For GaAlAs2 (P-4m2), we look for the strain along [001] under uniaxial stress at which the minimum direct gap equals 1.681 eV within 0.010 eV. Each run uses HSE06@PBE in GPAW. A relaxation with PBEsol precedes these calculations and fixes the crystal structures. Our calculations admit no settings other than -3.6, -2.4, -1.2 and 0 %.

The first run, at 0 %, gives 1.845 eV. With the first run at the outermost setting and its value too high, all remaining settings lie on a single side. The calculation therefore continues with -2.4 %, which yields 1.730 eV. Drawing a straight line through the last two results, we expect the target at about -3.4 %. The nearest setting we can use is -3.6 %, which yields 1.655 eV. The settings -3.6 % and -2.4 % are neighbours, and the target 1.681 eV lies between their results, yet neither result falls within the tolerance. The closer of the two is -3.6 %, with 1.655 eV. A straight line between the two results reaches the target at about -3.2 %.